Finding a crystal with a wanted maximum zone-centre phonon frequency without LO shift among crystals with the zinc-blende structure

The question is which of 9 crystals with the zinc-blende structure reaches a maximum zone-centre phonon frequency without LO shift of 522.1 cm⁻¹, with a tolerance of 10.0 cm⁻¹. PW91 calculations in VASP test one candidate at a time.

Earlier calculations supply the mean nearest-neighbour distance for all candidates, which are listed here.

```
candidate  mean nearest-neighbour distance (Å)
TaN                                      2.063
ZrN                                      2.153
VN                                       1.919
AlN                                      1.905
InSb                                     2.871
GaN                                      1.969
NbN                                      2.063
CdTe                                     2.867
AlSb                                     2.698
```

For crystals with the zinc-blende structure, earlier results show that the maximum zone-centre phonon frequency without LO shift is mostly lower when the mean nearest-neighbour distance is larger, so the next candidate is chosen with that in mind.

1. The first calculation, for TaN, gives 390.2 cm⁻¹.
2. Since the value is too low, AlN follows, with its smaller mean nearest-neighbour distance of 1.905 Å. The result is 638.3 cm⁻¹.
3. Linear estimate from the last two results: a mean nearest-neighbour distance of about 1.979 Å. The closest remaining candidate is GaN, at 1.969 Å, giving 515.8 cm⁻¹.

This crystal is the one that was looked for, so the search ends here.